**Which share of Si replaced by Al gives CoNi3Si4 (R3) the lattice parameter a we want?**

At which share of Si replaced by Al does the lattice parameter a of CoNi3Si4 (R3) reach 6.360 Å, to within 0.002 Å? Calculations with PBE in the unnamed plane-wave code can answer that. Not every setting is open to calculation. Runs can be carried out at 0, 6.25, 12.5 and 25 % only.

The first run, at 6.25 %, gives 6.345 Å. The value is below the target. With a single point the direction is unclear, so the next run is at 25 %, giving 6.328 Å. The last step went the wrong way, so the next run is on the other side, at 0 %. It gives 6.361 Å. With that, the target of 6.360 Å is met within the tolerance after three runs. Interpolated between the calculated points, the setting for exactly 6.360 Å comes to about 0.39 %.

Laid out in order, the runs described above look like this.

| share replaced (%) | a (Å) |
|---|---|
| 6.25 | 6.345 |
| 25 | 6.328 |
| 0 | 6.361 |